The aim was a uniaxial stress of 13.329 GPa for HfC (rock salt), to within 2.000 GPa, by adjusting the strain along [001] under uniaxial stress. The calculations used PBEsol in the unnamed plane-wave code. The available settings are limited to -3, -1.5, +1.5 and +3 %, so the answer has to be taken from among these.

At -3 %, the calculation gives -17.641 GPa. Because more stretching needs more tensile stress, and the current value is too low, the appropriate next step is -1.5 %. The run there gives -8.105 GPa. A straight line through the last two runs reaches the target at about +1.9 %. The nearest available setting is +1.5 %, which gave 6.949 GPa. Linearly, the target would be reached at about +2.8 %. The nearest setting available is +3 %, and it yields 12.907 GPa. That is close enough to the target of 13.329 GPa, and the search concludes after four runs.